Our question: at what strain along [010] under uniaxial stress does the volume per atom of BaSnP2O8 (C2/m) reach 14.68 Å³, within 0.01 Å³? We answer it with PBE calculations in the unnamed code. The available settings are -4.5, -3, -1.5 and 0 %. No values in between can be computed here.

Our starting point is -1.5 %. There the value is 14.72 Å³. We are too high at the moment. Recall that stretching a crystal usually gives it more volume. This points us to -3 %, which gives 14.68 Å³. That meets the tolerance. No further runs are needed.